# Finding a crystal with a given transverse speed of sound among crystals of space group Cm

We have 10 crystals of space group Cm. We want one with a transverse speed of sound of 2.86 km/s, give or take 0.10 km/s. Each candidate is calculated separately with SevenNet-0 in SevenNet. The next table shows one known value per candidate. It is the volume per atom, taken from earlier calculations.

```
candidate    volume per atom (Å³)
Al3InO6                    10.875
Si2GeO6                     9.046
In2GeSnO7                  14.367
Al2In2BP5                  20.518
Sc3Al2InN6                 10.766
AsP2N5                     10.347
AlGaIn2Sb4                 33.276
NiCu3Pt2                   13.026
Ga3InSb2AsP                27.376
Al3GaS6                    19.205
```

For crystals of space group Cm, a larger volume per atom mostly goes with a lower transverse speed of sound. Earlier results show this. It helps us pick the next candidate. The search starts at Al3GaS6. There the transverse speed of sound is 3.33 km/s. The value lies above the target. The next candidate should have a larger volume per atom. Al2In2BP5 has 20.518 Å³, and it gives 2.85 km/s. So this crystal matches the target of 2.86 km/s. We can stop the search now.